This section looks for a crystal among 11 crystals of space group P4/mmm that contain iron whose density of states near the Fermi level is 0.74 states/eV per atom, within 0.03 states/eV per atom. Candidates are calculated one after another with PBEsol in Quantum ESPRESSO 7.5. Listed below is the mean nearest-neighbour distance of the candidates, as found in earlier calculations.

```
candidate  mean nearest-neighbour distance (Å)
Ba2NbFeO6                               2.1375
Nb2CrFe                                 2.6334
Sr2VFeO6                                2.0358
BaZrFe2O6                               2.0165
MgFeO2                                  1.9765
Fe3Co2Pt                                2.4560
FeCo6Pt                                 2.4791
Ca2FeNiO6                               1.9851
FeNi3                                   2.4600
NbZn2Fe                                 2.6068
FeSi2                                   2.3354
```

For crystals of space group P4/mmm that contain iron, earlier results suggest that the density of states near the Fermi level is mostly higher where the mean nearest-neighbour distance is larger. Candidates are chosen with this in mind.

For MgFeO2, the first candidate, the result is 0.44 states/eV per atom. That is too low, so a crystal with a larger mean nearest-neighbour distance comes next: Ba2NbFeO6, with 2.1375 Å. It gives 0.24 states/eV per atom. This does not fit the rule of thumb: the result for Ba2NbFeO6 is further from the target, showing that mean nearest-neighbour distance alone does not settle it. The search continues. Since the value is below the target, a candidate with a larger mean nearest-neighbour distance is chosen: NbZn2Fe, at 2.6068 Å. Its result is 0.52 states/eV per atom. The result falls short of the target. Moving to a larger mean nearest-neighbour distance, the next candidate is Nb2CrFe (2.6334 Å), which gives 0.73 states/eV per atom. That makes it the crystal sought, and the search stops after four runs.